**Search over pressure for a target volume per atom of GaAgTe2 (I-42d)**

A search was made for the pressure that brought the volume per atom of GaAgTe2 (I-42d) to 29.495 Å³, within 0.050 Å³, using calculations with PBEsol in VASP. Only the settings 0, 0.5, 1 and 2 GPa were accessible to the calculations.

The first run, at 0 GPa, gave 29.822 Å³.

The current value was too high, and because pressure lowers the volume per atom, the search turned to the side this implied. At 0.5 GPa the result was 29.528 Å³. As this was within the tolerance, the search stopped at that point.